# Finding a crystal with a target net spin moment per atom among films that contain iron

I ask which of 9 films that contain iron has a net spin moment per atom of 1.69 μB, within 0.05 μB, and calculate the net spin moment per atom one candidate at a time with LDA in SIESTA. Before these calculations, I relaxed the crystal structures with a different method, PBEsol.

From earlier calculations, I have the following values of density of states near the Fermi level for the candidates.

```
candidate     crystal structure                     film  DOS within 0.2 eV of the Fermi level (states/eV per atom)
Fe2NiPt(110)               Pmmm                    8.5 Å                                                      0.905
Fe2Ni(110)                 Cmme                    4.6 Å                                                      1.300
MnFe2(001)                 Fmmm                   11.9 Å                                                      1.308
Fe3Co(100)                 Pmma                    5.9 Å                                                      0.946
Fe2MoB4(001)               Immm                   12.5 Å                                                      0.579
FeNi2Pt(110)               Pmmm                    6.3 Å                                                      1.061
FeNiB(110)                 Fmmm                    7.1 Å                                                      0.865
FeCo2Ge(110)            Heusler                    6.0 Å                                                      0.779
Fe2Co3(0001)                  –  10 Å, Fe at the surface                                                      1.226
```

I guide the selection by a trend seen in earlier results for films that contain iron: a higher density of states near the Fermi level mostly comes with a larger net spin moment per atom.

I begin with Fe3Co(100) and find a net spin moment per atom of 2.40 μB. The value lies above the target, so I select Fe2MoB4(001), with a lower density of states near the Fermi level of 0.579 states/eV per atom. I find 0.29 μB. A linear estimate from the last two points gives a density of states near the Fermi level of about 0.823 states/eV per atom. I therefore calculate FeNiB(110), with 0.865 states/eV per atom the closest remaining, and get 0.69 μB. The result falls short of the target. I therefore choose Fe2NiPt(110), whose density of states near the Fermi level is higher at 0.905 states/eV per atom, and obtain 1.65 μB. The value agrees with 1.69 μB within the tolerance, so this crystal is the answer to the search.